Pressure as a means of setting the lattice parameter c of Ba2TaBiO6 (P4/mmm)

This study seeks the pressure that brings the lattice parameter c of Ba2TaBiO6 (P4/mmm) to 8.5742 Å, within 0.0080 Å, by means of r2SCAN calculations with VASP. In the present work, only the settings 0, 2.5, 5 and 7.5 GPa were accessible to calculation.

The search starts at 0 GPa and returns 8.6288 Å. The value obtained so far is too high. Since pressure usually shortens the lattice parameters, the next run used 2.5 GPa, which gave 8.5707 Å. With 8.5707 Å at 2.5 GPa, the target of 8.5742 Å is reached after two runs.